At which share of Zn replaced by Mg does the formation energy of Zn3Be2O5 (Imm2) reach −1.94 eV/atom, within 0.03 eV/atom? Calculations with PBEsol in Quantum ESPRESSO answer this. Only the settings 0, 33.3, 66.7 and 100 % are available for runs.

The search starts at 100 %, with a result of −2.62 eV/atom. The search began at the edge of the available settings, where the result came out too low. This leaves one direction open, and the run with 33.3 % gives −2.16 eV/atom. A linear estimate from the last two results places the target near 1 %, so the next run is at 0 %, the closest setting. It gives −1.93 eV/atom. This meets the target of −1.94 eV/atom within the tolerance, and no further runs are needed.